Using UPET with PET-OMAD-S, a series of runs is made to locate the strain along [010] under uniaxial stress at which the transverse strain of CdSn2O3 (C2/m) matches 0.3 % to within 0.1 %. The available runs are restricted to -2.4, -1.2, +1.2 and +2.4 %.

A first calculation at -2.4 % returns 0.6 %. It is known that a crystal that is stretched in one direction usually shrinks across it. With the present value too high, the search therefore moves to -1.2 %, which returns 0.3 %. With this the target of 0.3 % is met to within tolerance, and no further runs are needed.